We look for the pressure that brings the longitudinal speed of sound of MgO (rock salt) to 9.803 km/s, allowing a tolerance of 0.020 km/s. The calculations use PBE in VASP. Calculations are available only at 0, 1.5, 3 and 4.5 GPa, so the answer has to be one of these settings.

The search opens with a run at 0 GPa, which gives 9.465 km/s. Starting from the end of the range gave a value that was too low. That leaves settings on one side only. With 1.5 GPa the result is 9.583 km/s. A linear estimate based on the last two results gives about 4.3 GPa. The closest setting available is 4.5 GPa, and there the result is 9.805 km/s. This lies within the tolerance, so 9.803 km/s counts as reached after three runs in total.

For reference, the table below gathers all the runs, in the order in which they were made.

```
pressure (GPa)  longitudinal speed of sound (km/s)
0                                            9.465
1.5                                          9.583
4.5                                          9.805
```